Searching among crystals of space group Pm that contain sulfur for a target formation energy

The task is to find, among 14 crystals of space group Pm that contain sulfur, a crystal with a formation energy of -0.31 eV/atom, within 0.03 eV/atom. Candidates are calculated one after another with PET-OMAD-S+D3(BJ) in UPET 0.3.1. For each candidate, the mean nearest-neighbour distance has already been calculated. These values are collected in the following table.

```
candidate,mean nearest-neighbour distance (Å)
ZrHf3Pb4S12,2.5523
Cd2Hg2Te3S,2.6441
W4SeS7,2.3977
W2Mo2Te5SeS2,2.5478
Mg3ZnCd4S8,2.4109
MgZn2CdS4,2.3379
Mg3Zn4CdS8,2.3368
Bi4Sb4Te6Se5S,2.9264
Mg3Zn2Cd3S8,2.3756
Mg3Cd5S8,2.4502
Mo4Te3Se2S3,2.4748
Mo4TeSe4S3,2.4461
Bi4Sb4Te6SeS5,2.8889
Mo4Te2Se5S,2.5053
```

In earlier results for crystals of space group Pm that contain sulfur, the mean nearest-neighbour distance and the formation energy mostly rise together: a larger mean nearest-neighbour distance goes with a higher formation energy. This is used to select the next candidate. The search opens with W2Mo2Te5SeS2. Its formation energy is -0.40 eV/atom. This is too low, so a crystal with a larger mean nearest-neighbour distance is chosen next: ZrHf3Pb4S12, with a mean nearest-neighbour distance of 2.5523 Å. It gives -1.29 eV/atom. For ZrHf3Pb4S12, the value moved away from the target, contrary to the rule of thumb. Evidently the mean nearest-neighbour distance does not decide the outcome alone, and the search goes on. Since the value lies below the target, Bi4Sb4Te6Se5S follows, with its larger mean nearest-neighbour distance of 2.9264 Å. It yields -0.27 eV/atom. A straight line through the last two results puts the target at a mean nearest-neighbour distance of about 2.9117 Å. Of the remaining candidates, Bi4Sb4Te6SeS5 comes nearest (2.8889 Å), and it gives -0.31 eV/atom. With this value the target of -0.31 eV/atom is met within the tolerance, and this crystal is taken as the one sought.